For Cs2CdSeSO6 (R3m), we look for the pressure at which the minimum direct gap comes to 5.16 eV, allowing 0.02 eV either way. We use HSE06@PBE in GPAW for each calculation. Before these calculations, the crystal structures had been relaxed with a different method, r2SCAN. We can only run the calculations at the following settings: 0, 1.5, 3 and 4.5 GPa. Values in between are not available.

The first run, at 1.5 GPa, gives 5.05 eV.

We are below the target, and one run is not enough to know the direction. So the next run is at 3 GPa, and it gives 5.17 eV.

That is close enough to the target of 5.16 eV, so the search stops here after two runs.

Interpolating between the runs, the value would be exactly 5.16 eV at about 2.88 GPa.